Among 14 films that contain zinc, one is sought whose ionisation energy lies within 0.100 eV of 5.650 eV. Candidates are calculated one after the other, using PBEsol in GPAW.

Earlier calculations give the mean nearest-neighbour distance of each candidate. They are listed below.

| candidate | crystal structure | film | mean nearest-neighbour distance (Å) |
|---|---|---|---|
| NaZnAs(100) | P4/nmm | 10.3 Å | 2.663 |
| MgZn2CdS4(11-20) | P3m1 | 3.9 Å | 2.284 |
| ZnCdTeSe(11-20) | R3m | 8.6 Å | 2.500 |
| ZnS(11-20) | P6_3mc | 9.5 Å | 2.275 |
| ZnSiAs2(110) | I-42d | 4.0 Å | 2.316 |
| TiZnO3(0001) | R-3 | 18.4 Å | 1.897 |
| ZnCdSeS(11-20) | P3m1 | 8.1 Å | 2.361 |
| Zn2CdSeS2(100) | I-4m2 | 7.9 Å | 2.340 |
| BaZn2AsP(101) | – | 8 Å, P at the surface | 2.573 |
| ZnCd4Se3S2(100) | Imm2 | 4.2 Å | 2.411 |
| BaZn2As2(101) | – | 8 Å, As at the surface | 2.637 |
| ZnCdTe2(11-20) | R3m | 4.4 Å | 2.606 |
| Ca2ZnN2(110) | I4/mmm | 10.0 Å | 2.038 |
| ZnCd3Te4(010) | Cm | 6.8 Å | 2.680 |

The choice is guided by earlier results for films that contain zinc. In these, a larger mean nearest-neighbour distance mostly comes with a lower ionisation energy. The search starts with BaZn2AsP(101). The result is 4.479 eV. The result is below the target. The next candidate should have a smaller mean nearest-neighbour distance. ZnS(11-20), at 2.275 Å, gives 6.127 eV. The last two points, joined by a straight line, reach the target near a mean nearest-neighbour distance of 2.361 Å. ZnCdSeS(11-20) is the nearest candidate left (2.361 Å). It gives 5.993 eV. This is too high. A crystal with a larger mean nearest-neighbour distance is next: ZnCdTeSe(11-20), with 2.500 Å. It gives 5.464 eV. A linear estimate from the last two results gives a mean nearest-neighbour distance of about 2.451 Å. The closest remaining candidate is ZnCd4Se3S2(100), at 2.411 Å. The result is 5.843 eV. This search ends with no crystal found. It used five runs. The wanted mean nearest-neighbour distance is expected between 2.411 Å and 2.500 Å, based on the results and the search rule. The candidates not yet computed all fall outside that range. The best result is 5.464 eV, obtained for ZnCdTeSe(11-20).